## Ge2SiN4 (Cc): adjusting biaxial strain in the (100) plane to reach a set volume per atom

Runs with PET-MAD-S 1.6 in UPET search for the biaxial strain in the (100) plane that brings the volume per atom of Ge2SiN4 (Cc) to 11.05 Å³, within 0.03 Å³. The available settings are -1.5, 0, +1.5 and +3 %, and nothing in between can be run.

At 0 %, the first result is 10.64 Å³.
Current value: too low. It is known that stretching a crystal usually gives it more volume. Accordingly, +3 % comes next and gives 11.05 Å³.
Close enough to 11.05 Å³. The search stops after two runs.